## The thickness of a film with (10-10) faces at which TiMoN2 (P-3m1) reaches a chosen work function

At which thickness of a film with (10-10) faces does the work function of TiMoN2 (P-3m1) come to 4.605 eV, within 0.005 eV? This is determined here with LDA calculations carried out in VASP 6.6.1. It should be kept in mind that the runs are restricted to the settings 4.9, 7.3, 9.7 and 12.2 Å.

Starting at 7.3 Å, the calculation returns 4.534 eV.

The result so far is too low, but with only one point the direction of change is not yet known. A second run at 9.7 Å gives 4.498 eV.

The direction of the last step was wrong, and so the next setting is taken on the other side. At 4.9 Å, the calculation gives 4.603 eV.

This result lies close enough to the target, so no further runs are needed.